# Screening crystals of four elements for a target effective electron mass

The goal is an effective electron mass of 0.556 mₑ, with a tolerance of 0.020 mₑ. We go through 11 crystals of four elements one at a time and calculate the effective electron mass with PBE+D3(BJ) in GPAW 26.7.0.

The table below collects the band gap of the candidates from earlier calculations.

| candidate | structure | band gap (eV) |
|---|---|---|
| MgCdSn2O4 | Pm | 0.550 |
| Hg2PbSeS2 | I-4m2 | 0.558 |
| Al2In2Se3S | P3m1 | 1.024 |
| Sb4TeSe3S2 | Cm | 0.301 |
| NaBH4O4 | P2_1/c | 5.166 |
| MgHg2SeS2 | I-4m2 | 0.347 |
| LiAuIBr | P3m1 | 0.722 |
| HfTiGe2O8 | Pmm2 | 2.055 |
| Bi4Te3Se2S | Pm | 0.522 |
| Ga2In2TeS3 | Cm | 0.707 |
| Al8Te3Se3S2 | Pm | 0.837 |

Among crystals of four elements, a larger band gap mostly goes with a larger effective electron mass, according to earlier results. The search uses this to choose among the candidates.

1. First, we calculate Sb4TeSe3S2 and obtain 0.228 mₑ.
2. This is too low, so the next candidate has a larger band gap: HfTiGe2O8, at 2.055 eV. It gives 0.386 mₑ.
3. The result lies below the target. We move to a larger band gap and take NaBH4O4 (5.166 eV), which yields 0.549 mₑ.

That identifies the crystal in question, which ends the search after three runs.